For NiPdSi2 (P2_1/m), we search for the biaxial strain in the (001) plane that brings the strain normal to the plane to 1.3 %, allowing a deviation of 0.1 %. All runs use PET-OMAD-S in UPET. Only the following settings are available for runs: -1, -0.5, +0.5 and +1 %.

The first run, at -0.5 %, gives 0.6 %. Because a crystal that is stretched in a plane usually gets thinner across it, a result that is too low points toward -1 %. Running at -1 %, we obtain 1.2 %. This result is close enough to the target of 1.3 %, and we stop here after two runs.